The task is to find the thickness of a film with (110) faces that brings the density of states near the Fermi level of WSi2 (I4/mmm) to 0.70 states/eV per atom, within 0.01 states/eV per atom, with PBE calculations in VASP. Structural relaxation had been carried out separately, with PBEsol. Runs could be performed at 6.8, 9.1, 11.3 and 13.6 Å and at no other settings.

Starting at 11.3 Å, the result is 0.48 states/eV per atom. The value falls short of the target, and the way to go is not yet known. A run at 13.6 Å gives 0.44 states/eV per atom. The last step went the wrong way, so the next run is at 9.1 Å, on the other side. It gives 0.49 states/eV per atom. The last step went the right way but not far enough, so the next run is at 6.8 Å. It gives 0.70 states/eV per atom. With this value inside the tolerance, no further runs are needed.